Target: a band gap of 0.854 eV for WSe2 (P6_3/mmc), within 0.004 eV. Setting to vary: biaxial strain in the (0001) plane. Each value is calculated with PBE+D3(BJ) in GPAW. Only 0, +1.2, +2.4 and +3.6 % can be used as settings.

The search begins at +3.6 %, where the value is 0.712 eV.
As the first run was made at an end of the range and fell short, there is just one direction left to explore. Trying +2.4 % gives 0.838 eV.
The last step went the right way, but not far enough. So we go further, to 0 %. This gives 0.854 eV.
Close enough. The search stops after three runs.

The table sums up the runs. The rows follow the order of calculation.

```
strain (%)  band gap (eV)
3.6                 0.712
2.4                 0.838
0                   0.854
```